# Finding a target formation energy among crystals that contain tungsten

A formation energy of -1.717 eV/atom, within 0.080 eV/atom, is looked for among 11 crystals that contain tungsten. Candidates are calculated singly with PBE in VASP 6.6.1.

Values of volume per atom, known for each candidate from previous calculations, are summarised in the following table.

```
candidate	structure	volume per atom (Å³)
ZrWN2O2	Pc	11.3
HfWC2	P-6m2	13.3
IrWO4	Cmmm	11.3
ReW3O12	Im-3m	14.0
W2SiGe	Pmm2	15.6
WMoSi2Ge2	P4mm	14.5
WMoO6	Pmm2	14.4
Ir3WO8	P2/m	11.2
TiWN	Cmmm	12.4
NbW7	Im-3m	16.3
TaWMo	Fmm2	16.6
```

For crystals that contain tungsten, earlier results indicate that the formation energy is mostly higher when the volume per atom is larger. This trend was applied when selecting candidates.

A first calculation for W2SiGe yields 0.075 eV/atom. The value lies above the target, and a candidate with a smaller volume per atom is taken: ZrWN2O2 (11.3 Å³), which gives -1.695 eV/atom. The search is complete at this point. The crystal sought is this one, found after two runs.